We determine the biaxial strain in the (001) plane for which the density of Si11Sn (C222) comes to 3.670 g/cm³, within 0.008 g/cm³, by a sequence of calculations with r2SCAN in VASP. At settings other than -1.6, -0.8, 0, +0.8 and +1.6 %, no runs could be done.

At 0 %, the first calculation yields 3.630 g/cm³. It is known that stretching a crystal usually lowers its density. With the current value too low, the search therefore moves to −1.6 %, where the result is 3.717 g/cm³. Drawing a straight line through the two most recent results gives an estimate of about −0.74 %. At the nearest available setting, −0.8 %, the value is 3.673 g/cm³. The deviation from the target is now within the tolerance, and the search is concluded.